Which pressure brings PbS (rock salt) to the wanted mean nearest-neighbour distance?

At which pressure does the mean nearest-neighbour distance of PbS (rock salt) come to 2.95 Å, within 0.01 Å? We run rSCAN calculations in VASP 6.6.1 to find out. At present the workflow accepts just the settings 0, 1.5, 3 and 6 GPa.

We begin with a run at 0 GPa, which gives 2.98 Å. The current value is too high, and pressure usually brings the atoms closer together. The next run therefore uses 3 GPa and returns 2.93 Å. A straight line through the last two runs reaches the target at about 1.8 GPa. The nearest available setting is 1.5 GPa, and it gives 2.95 Å. This is within the tolerance, so the search ends.

For reference, the table below gives each run described so far, in the order of execution.

```
pressure (GPa)	mean nearest-neighbour distance (Å)
0	2.98
3	2.93
1.5	2.95
```